CaRh2 (cubic Laves): finding the pressure that gives the wanted mean nearest-neighbour distance

At which pressure does the mean nearest-neighbour distance of CaRh2 (cubic Laves) come to 2.7381 Å, within 0.0030 Å? We run WC calculations in SIESTA to find out. We restrict the search to 0, 2.5, 5, 7.5 and 10 GPa, since the setup allows runs at these settings only.

We begin with a run at 0 GPa, which gives 2.7949 Å. The last run leaves the value too high. It is known that pressure usually brings the atoms closer together. Accordingly, the next run takes 5 GPa, giving 2.7642 Å.

By a linear estimate, the target lies at about 9.3 GPa. The run at 10 GPa, the nearest available setting, gives 2.7389 Å. We meet the target of 2.7381 Å at 10 GPa, with 2.7389 Å. This takes three runs altogether.